r2SCAN calculations in VASP are used to find the strain along [1-100] under uniaxial stress at which WMo2C3 (P-6m2) has a uniaxial stress of 11.3 GPa, to within 1.0 GPa. Calculations can be done at -2, -1, +1 and +2 % only.

Initial setting −2 % gives −12.3 GPa.
Current value: too low. It is known that more stretching needs more tensile stress. This points to −1 % as the next setting, and it gives −6.0 GPa.
On a straight line through the last two runs, the target falls at about +1.7 %. The run at +2 %, closest to that, gives 11.6 GPa.
This meets the target within the tolerance, and no further runs are needed.